For MgO (rock salt), the c-axis lattice thermal conductivity at 300 K is to be brought to 46.5 W/(m K), within 0.9 W/(m K), by choosing the strain along [001] under uniaxial stress. Calculations with PBEsol in VASP at different settings settle the question. Here the available settings are -1.6, -0.8, +0.8 and +1.6 %, and results exist for no others.

We begin at -1.6 % and obtain 64.8 W/(m K). We started at one end of the available settings, and the value there is too high. Only the settings on the opposite side can help, so the next run uses +0.8 % and yields 51.8 W/(m K). Taking the last two runs as points on a straight line puts the target at roughly +1.78 %. Running at +1.6 %, as near to that as the settings allow, gives 46.8 W/(m K). This is within the tolerance, so the search ends here after three runs.